# Locating a target net spin moment per atom within crystals of space group Cmmm

The search concerns which of 13 crystals of space group Cmmm has a net spin moment per atom of 1.13 μB to within 0.07 μB. Candidates are evaluated one by one using PBE in VASP. The crystal structures had been relaxed beforehand with PBEsol.

Values of the density of states near the Fermi level from earlier calculations are given below for all candidates.

```
candidate   DOS within 0.2 eV of the Fermi level (states/eV per atom)
Fe2Ni2N                                                           1.0
ZrHfCo4Ni4                                                        1.0
Mn2Co2N                                                           0.7
Fe7Co                                                             0.9
Co2NiPt                                                           1.1
NaMnH4                                                            0.2
ZrFeH2                                                            0.6
FeCuBr4                                                           0.7
Fe4Co3Ni                                                          1.0
FeCuH4                                                            0.4
NbCrSe4                                                           0.5
NbCrS4                                                            0.5
NbCrTe4                                                           0.7
```

Among crystals of space group Cmmm, a larger net spin moment per atom has mostly been found together with a higher density of states near the Fermi level in earlier work. The selection is guided accordingly.

A value of 0.44 μB is obtained for NbCrTe4, the first candidate. The value falls short of the target, so a candidate with a higher density of states near the Fermi level is chosen. For Fe2Ni2N (1.0 states/eV per atom), 0.98 μB is obtained. A linear estimate from the last two results puts the target near a density of states near the Fermi level of 1.1 states/eV per atom. The nearest remaining candidate, Co2NiPt, with 1.1 states/eV per atom, yields 1.10 μB. The target of 1.13 μB is thus met by this crystal, and no further candidates were examined.